I search for the share of Re replaced by Os that gives Re (hcp) a linear thermal expansion coefficient at 300 K of 4.98 ×10⁻⁶/K, within 0.07 ×10⁻⁶/K. The runs use PET-OMAD-S in UPET. The available runs cover 0, 50, 87.5 and 100 %, with nothing in between.

My first run is at 100 %. It gives 4.02 ×10⁻⁶/K.
A value below the target came from the very first run, which used an extreme setting. Only the settings on the opposite side are left, and 87.5 % is tried next, giving 4.60 ×10⁻⁶/K.
That is the right direction, but not yet far enough. At 50 %, further on, I get 4.94 ×10⁻⁶/K.
This lies within the tolerance, so I stop the search.